This entry tracks a search for the biaxial strain in the (0001) plane that brings the volume per atom of GaAgO2 (R-3m) to 11.89 Å³, within 0.02 Å³, using PBEsol calculations in Quantum ESPRESSO 7.5. Calculations are available only at the following settings: 0, +0.75, +1.5 and +2.25 %.

A first calculation at +2.25 % yields 12.32 Å³.

The value so far is too high. Since stretching a crystal usually gives it more volume, the next setting to try is +1.5 %, which gives 12.18 Å³.

A straight line through the last two runs reaches the target at about -0.05 %. The nearest available setting is 0 %, which gives 11.89 Å³.

That meets the target within the tolerance, which ends the search after three runs.